Matching a required band gap among crystals of four elements

The search covers 9 crystals of four elements for a band gap of 1.0 eV ± 0.1 eV. Each candidate is calculated separately with LDA (VWN) in FLEUR. All structures had been relaxed with HSE06 before these calculations.

Mean atomic mass is already known for each candidate:

\begin{tabular}{lr}
\hline
candidate & mean atomic mass (u) \\
\hline
SrCu4PbO4 (I-4m2) & 61 \\
AgHgSCl (Pmma) & 94 \\
Hf4PdPt3Ge4 (P-43m) & 141 \\
Cs2Rb2Br2O (I4/mmm) & 88 \\
KNaNb2O6 (P4/mmm) & 34 \\
LiAlCd2Se4 (I-42m) & 72 \\
Ba2HfTiO6 (P4/mmm) & 60 \\
Sr2HfTiO6 (P4/mmm) & 50 \\
Ca2HfTiO6 (P4/mmm) & 40 \\
\hline
\end{tabular}

For crystals of four elements, earlier results link a higher mean atomic mass to a smaller band gap in most cases. This trend guides which candidate comes next.

The search starts with KNaNb2O6: band gap is 1.6 eV. To bring the value down, LiAlCd2Se4 (mean atomic mass 72 u, so higher) is tried: 1.4 eV. The result is above target. Next is AgHgSCl, with a higher mean atomic mass of 94 u, giving 1.2 eV. Hf4PdPt3Ge4 follows, chosen for its higher mean atomic mass of 141 u. Result: 0.9 eV. That meets the target within the tolerance. This crystal is the one sought, and the search ends here.